### Shear modulus among crystals of space group R3m that contain nitrogen

Given 13 crystals of space group R3m that contain nitrogen, we look for one whose shear modulus equals 72.5 GPa within 4.0 GPa, calculating candidates one by one with SevenNet-l3i5 in SevenNet 0.13.0.

From earlier calculations, the candidates have the following formation energy:

| candidate | formation energy (eV/atom) |
|---|---|
| ZrHf4CN4 | -1.651 |
| Zr2HfCrN4 | -1.341 |
| In4AsP2N | -0.033 |
| Ga3In2N5 | -0.210 |
| BaSrIN | -1.122 |
| ZnGeN2 | -0.058 |
| TiWCN | -0.668 |
| AlInSbN | 0.007 |
| Zr2Hf2CN2 | -1.277 |
| Hf4TiCN4 | -1.636 |
| Y3GaInN5 | -0.966 |
| Ti4VCN4 | -1.444 |
| Al3InP2N2 | -0.500 |

For crystals of space group R3m that contain nitrogen, earlier results indicate that the shear modulus is mostly lower where the formation energy is higher. The choice of candidates follows this trend.

1. A first calculation, for Ga3In2N5, yields a shear modulus of 66.6 GPa.
2. This is too low, so a crystal with a lower formation energy is tried next: Al3InP2N2, whose formation energy is -0.500 eV/atom. It gives 30.5 GPa.
3. The result for Al3InP2N2 moved away from the target, against the rule of thumb. The formation energy is therefore not the only factor. The search continues. Since we are below the target, we move to a lower formation energy. The candidate is BaSrIN (-1.122 eV/atom), and it gives 16.9 GPa.
4. BaSrIN does not follow the expected trend, and its result lies further from the target. Factors other than the formation energy play a part. We continue. Since we are below the target, the next candidate should have a lower formation energy. We choose Hf4TiCN4, whose formation energy is -1.636 eV/atom, and get 128.3 GPa.
5. A linear estimate based on the last two runs points to a formation energy of about -1.379 eV/atom. Zr2HfCrN4, at -1.341 eV/atom, is the nearest remaining choice and gives 73.8 GPa.

The result meets the target of 72.5 GPa, so this is the crystal that was looked for.